Calculations with MEAM in LAMMPS are used to determine the biaxial strain in the (110) plane at which the density of Pd (fcc) equals 12.112 g/cm³, within 0.010 g/cm³. Only a limited set of settings is available for the calculations, namely -3, -2, -1 and 0 %.

At -3 %, the calculation yields 12.260 g/cm³. It is known that stretching a crystal usually lowers its density. With the current value too high, the setting is therefore moved to -1 %, and 12.113 g/cm³ is obtained. This value is accepted, as it lies within the tolerance of the target.